The task is to find the biaxial strain in the (001) plane at which YScGa4N6 (Cm) has a band gap of 4.369 eV, to within 0.030 eV, using calculations with GLLB-SC in GPAW. The structures entering these calculations come from an earlier relaxation with PBE. Only -2.4, -1.2, 0, +1.2 and +2.4 % are available as settings for the runs, and any answer must be chosen from among them.

The first calculation, at 0 %, yields 4.195 eV. This is too low, and from a single run we cannot tell which way to go, so we make a second run at +2.4 %. It gives 3.707 eV. A straight line through the last two runs reaches the target at about -0.9 %. The nearest available setting is -1.2 %, and it gives 4.290 eV. The last step went in the right direction but not far enough, so we go on to -2.4 %, which gives 4.372 eV. That is close enough to the target of 4.369 eV, and the search stops after four runs.